For TiMoN (I-4m2), the strain along [001] under uniaxial stress is to be found at which the mean nearest-neighbour distance comes to 2.0546 Å, with a tolerance of 0.0007 Å. The runs are done with PBEsol in VASP. Only the settings -1, 0, +1 and +2 % can be used for the runs.

A starting run at 0 % yields 2.0617 Å.

Because stretching a crystal usually moves its atoms apart, a value that is too high indicates on which side the next setting should lie. The setting -1 % was taken and yielded 2.0547 Å.

The result lies close enough to the target, and no further runs are needed. In total, two runs were made.